### BiSbS3 (single layer): biaxial strain in its plane needed for a given minimum direct gap

Looking for the biaxial strain in its plane that gives BiSbS3 (single layer) a minimum direct gap of 1.510 eV (within 0.020 eV). Using PBE in VASP 6.6.1. Geometry came from an earlier relaxation with PBEsol, not with the method used here. We can compute at 0, +0.8, +1.6 and +2.4 % and at no other settings.

Run 1, at 0 %, gives 1.593 eV. The value from the first run was too high. That run was already at an end of the available settings. So the search moves to the one side left. Next is +1.6 %, with 1.461 eV. From a straight line through the last two results: about +1.01 %. Nearest setting, +0.8 %, gives 1.543 eV. None of the settings gives a result within the tolerance. The target, 1.510 eV, lies between the results of the neighbours +0.8 % and +1.6 %. +0.8 % is nearest, with 1.543 eV. A straight line between them gives about +1.12 % at the target.